### Tuning the volume per atom of ScPb2SbO6 (P4/mmm) through the biaxial strain in the (100) plane

The volume per atom of ScPb2SbO6 (P4/mmm) should come to 13.82 Å³, within 0.03 Å³. Runs with r2SCAN in VASP search for the biaxial strain in the (100) plane that gives it. Calculations can be done at 0, +1.2, +2.4 and +3.6 % and at no other settings.

Starting at 0 % gives 13.42 Å³. Because stretching a crystal usually gives it more volume, a value that is too low points to +1.2 % as the next setting. It gives 13.62 Å³. A straight line through the last two runs reaches the target at about +2.4 %. The nearest available setting, +2.4 %, gives 13.83 Å³. With this result inside the tolerance, the search is complete.

The runs described above are listed below in the order they were made.

```
strain (%)	volume per atom (Å³)
0	13.42
1.2	13.62
2.4	13.83
```